**Target density of In4Sb3As (P-4m2): determination of the pressure**

Target: a density of 5.621 g/cm³ for In4Sb3As (P-4m2), within 0.020 g/cm³, set by pressure. Runs use PBE in VASP. The accessible settings are limited to 0, 1, 2 and 3 GPa.

A first run at 0 GPa yields 5.368 g/cm³. So far the value is too low, and pressure raises the density. This points to 1 GPa, which gives 5.497 g/cm³. The last two runs, joined by a straight line, reach the target at about 2.0 GPa. The run at 2 GPa, the nearest setting, yields 5.620 g/cm³. The target 5.621 g/cm³ is met within the tolerance, which ends the search after three runs.